Which of 10 crystals of three elements has an effective electron mass of 0.74 mₑ, within 0.04 mₑ? To find out, I calculated the effective electron mass with mBJ in VASP for one candidate after another. The structures used here had already been relaxed with PBEsol. Here are the candidates with their minimum direct gap, as found in earlier calculations:

| candidate | structure | minimum direct gap (eV) |
|---|---|---|
| ScInO3 | R3m | 4.3 |
| MgIr2O4 | spinel | 2.5 |
| Na3Ca2Cl7 | I4/mmm | 6.5 |
| SrTiO3 | cubic perovskite | 3.3 |
| Mg2SnS3 | P-3m1 | 2.2 |
| ScAl3O6 | R3 | 6.6 |
| ZnSnS2 | Pm | 1.9 |
| Al2BP3 | I-4m2 | 1.8 |
| ZrHf2O6 | C222 | 6.4 |
| LuYO3 | P-3m1 | 6.3 |

I chose candidates using a trend from earlier results for crystals of three elements. Within this group, a larger minimum direct gap is mostly accompanied by a larger effective electron mass.

I started with Al2BP3, whose effective electron mass came out as 0.40 mₑ.

That is too low, so I moved to a crystal with a larger minimum direct gap: MgIr2O4, at 2.5 eV. It gave 0.75 mₑ.

With this result within the tolerance, the search is over after two runs, and this is the crystal I was after.